At which share of Co replaced by Ir does the mean nearest-neighbour distance of TiCoSb (half-Heusler) reach 2.64 Å, within 0.01 Å? Runs with PBEsol in VASP answer this. The available settings are 0, 25, 50, 75 and 100 %. No other setting can be run.

The first run, at 75 %, gives 2.57 Å.

That is too low, and one run does not show which way to go, so a second run follows at 25 %. It gives 2.54 Å.

The result moved off, so 100 % is tried on the other side, giving 2.64 Å.

That result is within the tolerance, and the search stops after three runs.